Calculations with SevenNet-l3i5, performed in SevenNet 0.13.0, were used to establish at which share of N replaced by P the density of MgZnSi2N4 (P2_1) came to 3.386 g/cm³ within a tolerance of 0.060 g/cm³. No settings other than 0, 37.5, 62.5, 75 and 100 % could be used for the runs.

Starting at 100 %, the calculation gave a value of 2.745 g/cm³. Because the opening run sat at an extreme of the range and its result fell short of the target, the search continued from the one side left open. Setting 75 % was tried next and yielded 2.977 g/cm³. Drawing a straight line through the two most recent results gave an estimate of about 31 %. At 37.5 %, the nearest setting available, the value was 3.406 g/cm³. This value satisfied the tolerance set for the target, and the search finished after three runs in total.